We look for the biaxial strain in its plane that brings the mean nearest-neighbour distance of SnSe (single layer) to 2.646 Å, with a tolerance of 0.001 Å. The calculations use LDA as implemented in CP2K 2026.2. Runs can be carried out at 0, +1.5, +3 and +6 % but not in between or beyond these settings.

A first calculation at 0 % yields 2.659 Å. With the first run already at an end of the range and its value too high, there was just one direction left to go. Moving that way to +3 % gave 2.652 Å.

From a linear estimate based on the last two runs, the target lies at about +5.6 %. Running at +6 %, the nearest available setting, yields 2.646 Å. The result falls within the tolerance, which completes the search in three runs.